**Screening crystals of space group I-4m2 for a chosen formation energy**

Here is a search problem. Which of these 10 crystals of space group I-4m2 has a formation energy of -3.3795 eV/atom to within 0.1000 eV/atom? We answer it with the unnamed code at the r2SCAN level, one candidate after another. Here is the mean nearest-neighbour distance of each candidate, taken from earlier calculations.

\begin{tabular}{lr}
\hline
candidate & mean nearest-neighbour distance (Å) \\
\hline
ZrTi2WC4 & 2.1905 \\
GaGe & 2.6534 \\
HfTiO4 & 1.9817 \\
ZrHfSi2O8 & 1.7071 \\
YNbSiGeS8 & 2.2520 \\
RuWN & 2.0692 \\
TiMoN & 2.0861 \\
HfTiSiSnO8 & 1.8125 \\
HfPtRuSi2 & 2.4642 \\
GeBi2Te2S2 & 2.8896 \\
\hline
\end{tabular}

Earlier results for crystals of space group I-4m2 show that those with a larger mean nearest-neighbour distance mostly have a higher formation energy. We use this to guide the choice.

The first candidate is RuWN. Its formation energy comes out as 0.1203 eV/atom. That's above the target. Next is HfTiSiSnO8, whose mean nearest-neighbour distance is smaller at 1.8125 Å, and it gives -2.7915 eV/atom. The last two results define a straight line that meets the target at a mean nearest-neighbour distance of around 1.7607 Å. The nearest remaining crystal is ZrHfSi2O8 (1.7071 Å), which gives -3.4377 eV/atom. That matches the target of -3.3795 eV/atom, so the search ends with this crystal.